We want the biaxial strain in the (001) plane at which the volume per atom of Zn2SeS (P-4m2) comes to 20.18 Å³, give or take 0.03 Å³. Calculations with PBEsol in GPAW should tell us. The settings available for runs are -3, -2, -1 and 0 %, and only those.

We start at 0 % and get 20.71 Å³. So far the result is too high. We know that stretching a crystal usually gives it more volume, so that points to -2 % as the next setting. It gives 20.36 Å³.

From the last two runs, a linear estimate lands at about -3.0 %. The closest setting we can use is -3 %. Result: 20.18 Å³. That is inside the tolerance, so the search stops here after three runs.